We want to find the strain along [100] under uniaxial stress at which La2ScAlO6 (I4/m) has a uniaxial stress of 2.4 GPa, give or take 0.5 GPa. The runs use PBEsol in VASP 6.6.1. You can choose from -2, -1, +1 and +2 %. Other settings cannot be run.

To begin, we calculate at +2 %. The result is 4.6 GPa.

We know that more stretching needs more tensile stress. With the current value too high, the workflow steps to +1 % and obtains 2.4 GPa.

That is close enough to 2.4 GPa, and the search ends after two runs.